**Locating a required effective hole mass among crystals that contain gallium**

Exercise: which of 12 crystals that contain gallium has an effective hole mass of 0.198 mₑ, within 0.009 mₑ? The effective hole mass is calculated with rSCAN in GPAW, one candidate at a time. Start from band gap, known for each candidate from earlier calculations.

```
candidate,structure,band gap (eV)
Ga4TeSeS2,Pm,1.5
ZnGa2SiAs4,I-42m,1.2
Ga5InAs6,P3m1,0.4
GaB5As6,Pmm2,0.6
AlGaAsP,Pmm2,1.6
GaP,wurtzite,1.7
GaAuS2,I-42d,0.3
Al2Ga2AsP3,Pm,1.6
GaAs,zinc blende,0.9
GaBP2,P-4m2,0.6
ZnGa2Te4,I-4,1.5
Ga2CS,P3m1,1.5
```

Earlier results for crystals that contain gallium show band gap and effective hole mass mostly rising together: a larger band gap, a larger effective hole mass. The next candidate is chosen accordingly.

The search begins with Ga4TeSeS2, giving 0.762 mₑ. To bring the value down, we choose a smaller band gap. GaAuS2 has 0.3 eV and gives 0.195 mₑ. This is the crystal sought, found after two runs.